This page records a search for the biaxial strain in the (010) plane that brings the mean nearest-neighbour distance of Au4GePbP4 (Amm2) to 2.411 Å (tolerance 0.002 Å), using PBE as implemented in VASP. Results can be obtained at 0, +0.75, +1.5 and +2.25 %, but not at intermediate or further settings.

The first run, at 0 %, gives 2.378 Å. The result up to this point is too low. Given that stretching a crystal usually moves its atoms apart, the setting +0.75 % is taken next, and it gives 2.389 Å. A linear estimate from the last two results places the target near +2.25 %, so the next run is made at +2.25 %, yielding 2.410 Å. This result is close enough to the target, within the stated tolerance, and the search ends at this point.